This page records a search for the share of As replaced by Sb at which the volume per atom of AlAs (zinc blende) comes to 23.73 Å³, with a tolerance of 0.30 Å³. All runs use PET-OMat-S in UPET 0.3.1. Only the settings 0, 25, 50, 75 and 100 % are available for runs.

We start at 25 %, which gives 25.15 Å³. This is above the target. With only one point, the direction is not yet clear, so we try 75 % next, which gives 28.46 Å³. Drawing a straight line through the last two results puts the target at roughly 4 %. We therefore run at 0 %, the closest setting available, and get 23.55 Å³. This meets the target of 23.73 Å³ within the tolerance, so no further runs are needed.

The runs mentioned on this page are tabulated below in the sequence they were done.

| share replaced (%) | volume per atom (Å³) |
|---|---|
| 25 | 25.15 |
| 75 | 28.46 |
| 0 | 23.55 |